Finding the strain along [1-100] under uniaxial stress that sets the maximum zone-centre phonon frequency without LO shift of SiC (P-6m2)

We wish to know the strain along [1-100] under uniaxial stress at which the maximum zone-centre phonon frequency without LO shift of SiC (P-6m2) comes to 1005.5 cm⁻¹, give or take 3.0 cm⁻¹. Calculations with rev-vdW-DF2, carried out in VASP, will settle the question. We are restricted to the settings -2, -1, 0, +1 and +2 %, since runs are possible at these and at no others.

We begin at -2 % and obtain 1023.2 cm⁻¹. The opening run, at an extreme setting, gave too high a value. That leaves settings on a single side. Next is 0 %, with a result of 998.5 cm⁻¹. The straight line through the last pair of points crosses the target at about -0.6 %, so the next run is at -1 %, the nearest setting. It yields 1011.7 cm⁻¹. No available setting meets the tolerance. The target, 1005.5 cm⁻¹, falls between the results at the neighbouring settings -1 % and 0 %, and the nearer of them is -1 %, giving 1011.7 cm⁻¹. Interpolating linearly between the two, we would reach the target at roughly -0.5 %.